We searched for the biaxial strain in the (0001) plane at which AlGa3O6 (R3) had a density of 5.51 g/cm³, allowing a deviation of 0.01 g/cm³. All runs used PET-OMat-S in UPET. We could only run calculations at -1, 0, +1 and +2 %, so we limited the search to these settings.

At 0 %, the first calculation gave 5.66 g/cm³. At this point the value was too high. We knew that stretching a crystal usually lowers its density, so we chose +2 % as the next setting, on the side that this pointed to. It gave 5.51 g/cm³. This was within the tolerance, so the search stopped here.